Target: a band gap of 2.987 eV within 0.200 eV, among 11 crystals of space group Pmm2. Each candidate is calculated in turn with LAK in VASP. Below are the formation energies of all candidates, as calculated earlier.

```
candidate   formation energy (eV/atom)
CaHf2PbO6                        -3.30
CoNiSiGe                         -0.02
VWC2                             -0.08
PtRu3                             0.04
Mg2TiSnO6                        -2.53
Al4As3P                          -0.62
AlIn3As2P2                       -0.49
BaHf2PbO6                        -3.36
ZnCdSeS                          -0.93
SrHf2PbO6                        -3.35
TaWC2                            -0.14
```

In earlier results for crystals of space group Pmm2, formation energies and band gaps mostly move in opposite directions: a higher formation energy usually means a smaller band gap. This guides the choice. For AlIn3As2P2, the first candidate, band gap is 1.241 eV. Below the target, so a lower formation energy is tried next. Mg2TiSnO6, at -2.53 eV/atom, gives 2.903 eV. Done after two runs: Mg2TiSnO6 reaches 2.903 eV.